Which of 17 films that contain potassium had an ionisation energy of 4.18 eV, within 0.20 eV? To find out, we calculated the ionisation energy of one candidate at a time, using PBE in VASP. The band gap of each candidate was already known from earlier calculations. We listed these values in the table below.

| candidate | crystal structure | film | band gap (eV) |
|---|---|---|---|
| Cs3K2Cl5(110) | P4/mmm | 8.6 Å | 4.12 |
| RbKLa2Te4(010) | C2/m | 7.1 Å | 1.24 |
| KBrO3(11-20) | R3m | 15.1 Å | 4.16 |
| KBiO3(11-20) | R-3c | 6.0 Å | 0.16 |
| Rb2KScH6(110) | Fm-3m | 13.0 Å | 2.72 |
| KSbS2(001) | C2/c | 11.9 Å | 1.47 |
| CsK3Cl4(11-20) | R-3m | 6.9 Å | 3.99 |
| KIO4(001) | I4_1/a | 6.5 Å | 2.61 |
| K2PdAs2(100) | Cmcm | 13.2 Å | 0.25 |
| RbKCl2(110) | P4/mmm | 9.8 Å | 4.73 |
| KNaSe(100) | Pnma | 8.1 Å | 1.68 |
| KLi2PS4(100) | I-42m | 13.0 Å | 2.48 |
| Rb2KCl3(110) | – | 8 Å, Rb at the surface | 4.12 |
| KNaCl2(11-20) | R-3m | 10.6 Å | 4.29 |
| CsKSnCl6(110) | F-43m | 14.9 Å | 2.66 |
| CsKTe3(110) | Cmc2_1 | 20.8 Å | 0.58 |
| K2Sn2SbAs(11-20) | P3m1 | 4.3 Å | 0.67 |

From earlier results we knew that, for films that contain potassium, the ionisation energy mostly rose with the band gap. So when we needed a higher ionisation energy, we looked at candidates with a larger band gap.

Our first calculation was for KSbS2(001), which gave 4.78 eV. This was too high, so next we chose a crystal with a smaller band gap: K2Sn2SbAs(11-20), whose band gap is 0.67 eV. It gave 3.13 eV. The last two results defined a straight line, which met the target at a band gap of about 1.18 eV. We chose RbKLa2Te4(010) (1.24 eV) as the closest match and obtained 4.09 eV. That was close enough, and we had found the crystal we were after.